Calculations with revPBE, carried out in Quantum ESPRESSO for one candidate after another, are used to find which of 13 crystals that contain lithium has a band gap of 1.85 eV within 0.20 eV. Before these calculations, all structures were relaxed with PBEsol.

As a guide, the known mean atomic mass of each candidate is collected in the table that follows.

| candidate | structure | mean atomic mass (u) |
|---|---|---|
| NaLiAl2Si4O12 | C2 | 19.4 |
| Li4YTaO6 | C2 | 32.8 |
| CaLiSnHO4 | P2_1 | 28.8 |
| Li4In2SbAs | P4/mmm | 56.8 |
| SrLi2TaNbO7 | Cmmm | 40.6 |
| LiNbNCl | P-6m2 | 37.3 |
| Li2NbBiO6 | R-3 | 41.2 |
| Li2InSb | P4/mmm | 62.6 |
| Li2ZrN2 | P-3m1 | 26.6 |
| Li5NCl2 | R-3m | 15.0 |
| Li2TaNbO6 | R-3 | 38.4 |
| NaLiTaNbO6 | C2 | 40.0 |
| SrLi2TaNbS7 | Cmmm | 50.0 |

In the search that follows, one guide is the trend seen earlier for crystals that contain lithium: where the mean atomic mass is higher, the band gap is mostly smaller. The search starts with Li2InSb. Its band gap is 0.00 eV. With the last value too low, Li2NbBiO6 is taken next, as its mean atomic mass (41.2 u) is lower. The calculation yields 1.50 eV. Fitting a straight line to the last two results gives about 36.2 u as the mean atomic mass for the target. With 37.3 u, LiNbNCl is the nearest candidate left, and it comes out at 0.00 eV. Contrary to the rule of thumb, LiNbNCl lies further from the target than the previous candidate. The mean atomic mass alone does not decide the outcome, and the search goes on. Since the value falls short of the target, the search moves to Li2ZrN2, whose mean atomic mass of 26.6 u is lower. Its result is 1.79 eV. That matches the target of 1.85 eV within the tolerance, so this is the crystal that was looked for.